The aim was to find the biaxial strain in the (11-20) plane at which the volume per atom of SrRu2O6 (P-31m) reached 13.62 Å³, within 0.02 Å³. This was done with N12 calculations in VASP 6.6.1. Only the settings -0.75, 0, +0.75 and +1.5 % were available for the runs.

The first run, at 0 %, gave 13.49 Å³.

The result up to this point had been too low. As stretching a crystal usually gives it more volume, +0.75 % lay on the side that should correct this, and it gave 13.61 Å³. The result lay within the tolerance of the target, so the search for 13.62 Å³ was complete after two runs.